The task is to find the biaxial strain in the (001) plane at which Hf2SiN4 (I-42d) has an effective electron mass of 0.574 mₑ, within 0.006 mₑ. I use PBE calculations in VASP 6.6.1 for it. I can run the calculations at -2.4, -1.2, 0, +1.2 and +2.4 % and at no other settings.

Starting at 0 %, I get a value of 0.563 mₑ.

The value lies below the target. To find the direction, I add a run at +2.4 %, which gives 0.619 mₑ.

Since the runs at 0 % and +2.4 % bracket the target, I run +1.2 % in between and get 0.592 mₑ.

Although 0.574 mₑ falls between the results for the neighbouring settings 0 % and +1.2 %, neither of them comes within the tolerance, so the search ends without a match. Of the two, 0 % comes closest with 0.563 mₑ, and interpolating linearly between them puts the target near +0.5 %.